Task: among 9 crystals of space group I4/mmm, find one with an effective electron mass of 1.05 mₑ, within 0.01 mₑ. Each candidate is calculated separately with r2SCAN in VASP 6.6.1. The table below lists the band gap of every candidate, taken from earlier calculations.

| candidate | band gap (eV) |
|---|---|
| SrTa2Bi2O9 | 2.67 |
| LuYCl2F4 | 6.23 |
| Na2HgS2 | 1.94 |
| Na2La2Ti3O10 | 2.60 |
| Pb4TeSe2S | 0.48 |
| Na2HgO2 | 2.06 |
| Na2HgSe2 | 1.42 |
| Sr2Ca2As2O | 1.62 |
| Y2MgO4 | 3.62 |

Among crystals of space group I4/mmm, earlier results show that a larger band gap mostly goes with a larger effective electron mass. We use this to choose the next candidate. As a first candidate, Na2HgS2 gives 0.38 mₑ. That is too low, so the next candidate should have a larger band gap: LuYCl2F4, with 6.23 eV. It gives 1.05 mₑ. Here the search ends, since this is the crystal we wanted.